Suppose we need a band gap of 0.571 eV, within 0.090 eV, and have 10 crystals that contain gallium to choose from. Using LDA in FLEUR, we calculate the band gap of one candidate after another. The crystal structures were relaxed beforehand with another method, PBE.

Here are the candidates with their known mean atomic mass:

| candidate | structure | mean atomic mass (u) |
|---|---|---|
| Ga3AlN4 | P3m1 | 36.52 |
| NaSrGa6 | P4/mmm | 66.12 |
| GaNi2Cu2Ag3 | Pmmm | 79.73 |
| Ga2Cu | P4/mmm | 67.66 |
| GaIn2P3 | P3m1 | 65.38 |
| AlGaIn2N4 | P3m1 | 47.80 |
| Ga2In2As3P | R3m | 78.10 |
| AlGa2InAs2N2 | P3m1 | 57.39 |
| AlGaAg2Te4 | I-4 | 102.86 |
| AlGa2N3 | P6_3mc | 34.74 |

Earlier results for crystals that contain gallium show that those with a higher mean atomic mass mostly have a smaller band gap. We use this to guide the choice.

1. Starting with Ga3AlN4, we get a band gap of 2.147 eV.
2. Too high. We pick a crystal with a higher mean atomic mass, Ga2In2As3P (78.10 u), and get 0.000 eV.
3. Draw a straight line through the last two results: it reaches the target at a mean atomic mass of about 67.04 u. Among those left, Ga2Cu with 67.66 u is nearest. Its result is 0.000 eV.
4. Too low. We pick a crystal with a lower mean atomic mass, AlGa2InAs2N2 (57.39 u), and get 0.000 eV.
5. This lies below the target. A crystal with a lower mean atomic mass comes next, namely AlGaIn2N4 (47.80 u), and the result is 0.534 eV.

This crystal meets the target within the tolerance, and the search ends after five runs.